Searching crystals that contain tin for a wanted shear modulus

I am looking for a crystal among 11 crystals that contain tin whose shear modulus is 148.0 GPa, within 2.0 GPa. Each candidate is calculated in turn with PET-OMat-S in UPET. Below, the candidates are listed with their mean nearest-neighbour distance, taken from earlier calculations.

| candidate | structure | mean nearest-neighbour distance (Å) |
|---|---|---|
| SnPbSe2 | P4/mmm | 3.072 |
| SiSn2Pb5 | P3m1 | 2.877 |
| Si3Sn | P-4m2 | 2.452 |
| Si5Ge3SnC3 | Cm | 2.057 |
| Au5Pd3Sn8 | P-3m1 | 2.798 |
| Ni4CuAgSn2 | Pm | 2.597 |
| SiSn | P2_1 | 2.571 |
| Ga3Sn | Cm | 2.598 |
| Sc3GeSn | Pm-3m | 2.720 |
| HfW2SnN4O4 | Cm | 1.957 |
| Si6SnC7 | R3m | 1.906 |

For crystals that contain tin, those whose mean nearest-neighbour distance is larger have mostly had a shear modulus that is lower, according to earlier results. That guides which candidate comes next.

1. Starting with Ga3Sn, the shear modulus is 18.4 GPa.
2. That is too low, so the next candidate should have a smaller mean nearest-neighbour distance: Si6SnC7, with 1.906 Å. It gives 149.0 GPa.

The search is complete after two runs, since this crystal is the one that was looked for.